### Control of band gap in In2O3 (R-3c) by share of In replaced by Al

For In2O3 (R-3c), the share of In replaced by Al is sought at which the band gap equals 3.11 eV to within 0.30 eV. Each run uses r2SCAN in VASP. The available settings are limited to 0, 25, 50, 75 and 100 %.

A first calculation at 0 % gives 1.77 eV. Settings on only one side remain after the first run, at an extreme setting, returned a value that is too low. Running 50 % next gives 3.10 eV. The target value 3.11 eV is reached within the tolerance, which ends the search.